The maximum zone-centre phonon frequency without LO shift across crystals that contain gallium: finding a match

Which of 10 crystals that contain gallium has a maximum zone-centre phonon frequency without LO shift of 703.03 cm⁻¹, give or take 20.00 cm⁻¹? To answer this, we calculate the maximum zone-centre phonon frequency without LO shift of one candidate after another, using PET-OMAD-S in UPET.

The following table shows the bulk modulus for each candidate, as obtained in earlier calculations.

```
candidate,bulk modulus (GPa)
Al2GaAs3 (I-4m2),66
AlGaInSb3 (Imm2),46
AlGaIn2Sb4 (P3m1),45
AlGa2InAs4 (P-4m2),62
Ga4SbAsP2 (I-42m),66
Y7GaN8 (P-6m2),133
Lu2Ga3In3 (Pmm2),65
Ga2BP3 (P3m1),98
Ga2In5As6N (R3m),60
Al5Ga2Sb2As5 (R3m),60
```

For crystals that contain gallium, earlier results suggest that a higher bulk modulus mostly goes with a higher maximum zone-centre phonon frequency without LO shift. This trend helps us decide which candidate to try next.

1. We start with Al2GaAs3, whose maximum zone-centre phonon frequency without LO shift comes out as 375.13 cm⁻¹.
2. The result lies below the target. Following the rule of thumb, we pick a crystal whose bulk modulus is higher, namely Ga2BP3 (98 GPa), and obtain 710.13 cm⁻¹.

With this result the search is over, because this crystal is the one being sought.